# A search over crystals that contain boron for a given longitudinal speed of sound

We search 10 crystals that contain boron for one whose longitudinal speed of sound equals 8.54 km/s within 0.20 km/s. Each candidate requires a calculation with PET-OMAD-S, carried out in UPET. For all candidates, the mean atomic mass is known in advance:

```
candidate          mean atomic mass (u)
In3BAs2P2 (Pmm2)                   70.9
InB3Sb4 (Pmm2)                     79.3
InBSbP (P3m1)                      69.6
YNbB4 (Pmmm)                       37.5
InBPN (P3m1)                       42.7
InB5Sb5As (Cm)                     71.0
In2B3As5 (Imm2)                    63.7
BP (wurtzite)                      20.9
GaBO3 (R-3c)                       25.7
BAs (zinc blende)                  42.9
```

Since earlier results for crystals that contain boron show that a higher mean atomic mass mostly comes with a lower longitudinal speed of sound, the candidates are chosen with this in mind.

The first candidate is InB3Sb4, and its longitudinal speed of sound comes out as 4.79 km/s.

The result falls short of the target. The next candidate therefore has a lower mean atomic mass: InBPN (42.7 u), which gives 6.51 km/s.

The value is below the target, which points to a lower mean atomic mass. Accordingly, BP (mean atomic mass 20.9 u) is calculated and gives 10.73 km/s.

The last two results indicate, by a linear estimate, a mean atomic mass of roughly 32.2 u. Among those left, YNbB4 with 37.5 u is nearest, and its result is 8.62 km/s.

Since this is within the tolerance, this crystal is the one that was looked for.